Calculations with r2SCAN in VASP 6.6.1 are used to find the biaxial strain in the (010) plane at which the strain normal to the plane of GaInSbAs (Pmm2) equals 0.5 % within 0.1 %. Runs are restricted to -1.5, -0.75, +0.75 and +1.5 %, and the search is confined to these settings.

At +0.75 %, the first calculation gives −0.4 %. It is known that a crystal that is stretched in a plane usually gets thinner across it. Because the current value is too low, the next run used −1.5 % and obtained 1.0 %.

The last two runs, joined by a straight line, point to about −0.70 %. At −0.75 %, the nearest available setting, the result is 0.5 %. That result is within the tolerance, and the search stops after three runs.